Among 13 crystals of the NiAs type, we seek one with a basal-plane phonon-limited resistivity at 300 K of 37 μΩ cm, allowing a deviation of 1 μΩ cm. Each candidate is calculated separately with PBEsol, using the unnamed plane-wave code. For each candidate, the Drude plasma energy is already available from earlier calculations and is collected in the table that follows.

| candidate | Drude plasma energy (eV) |
|---|---|
| PtSn | 7.285 |
| ScS | 4.028 |
| ScTe | 3.223 |
| PdSb | 6.770 |
| NiSe | 5.338 |
| PtTe | 7.202 |
| TiP | 3.878 |
| NbS | 6.317 |
| TiAl | 4.903 |
| ZrTe | 2.688 |
| NbRh | 5.521 |
| RhTe | 5.829 |
| CoTe | 4.869 |

Among crystals of the NiAs type, earlier results indicate that a higher Drude plasma energy mostly goes with a lower basal-plane phonon-limited resistivity at 300 K, so the search was steered by the Drude plasma energy of each candidate.

For ScS, the first crystal tried, the result is 30 μΩ cm. Since the value lies below the target, the search moves to a lower Drude plasma energy and takes ScTe (3.223 eV), which yields 58 μΩ cm. According to a linear estimate based on the last two results, a Drude plasma energy of about 3.827 eV should meet the target. Of the remaining candidates, TiP lies closest at 3.878 eV, and the calculation returns 36 μΩ cm. That result matches the target of 37 μΩ cm, so this crystal is the one that was sought.